Task: find the pressure at which HgO (rock salt) has a change in volume per atom of -8.93 % (tolerance 0.30 %). Method: PBEsol, in SIESTA. Given: calculations can be carried out at 4, 8, 12 and 16 GPa and at no intermediate or further setting.

At 4 GPa, the first run gives -2.66 %. Since the first run already sat at an end of the range and came out too high, every remaining candidate lies on one side of it. Next: 8 GPa. Result: -5.10 %. By a straight line through the last two points, the target lies at about 14.3 GPa. Next run at 16 GPa, the nearest possible setting, gives -9.08 %. This is within the tolerance, and the search ends.